The question is which share of Si replaced by Ge brings the lattice parameter c of W2MoSi6 (C222) to 6.695 Å within 0.009 Å. I calculate this with PBEsol in VASP. Runs were possible only at 0, 16.7, 50, 83.3 and 100 %, so the answer is limited to these settings.

The run at 100 % comes first and gives 6.769 Å. At the extreme setting used first, the computed value is too high. The remaining settings lie on a single side, and 83.3 % is taken next. It gives 6.737 Å.

A linear estimate from the last two runs puts the target near 61 %, so I run at 50 %, the closest available setting. It gives 6.690 Å. That is close enough to the target of 6.695 Å, and the search ends here.